At which pressure does the volume per atom of Lu2GaPt8Sb (R3m) reach 16.1 Å³, within 0.1 Å³? I answer this with PBEsol calculations in VASP 6.6.1. The settings I can compute are limited to 0, 5, 10 and 20 GPa.

I start at 10 GPa and obtain 16.7 Å³. Result so far: too high. It is known that pressure lowers the volume per atom, which points to 20 GPa. That run gives 16.1 Å³. It matches the target of 16.1 Å³ within the tolerance. Search complete.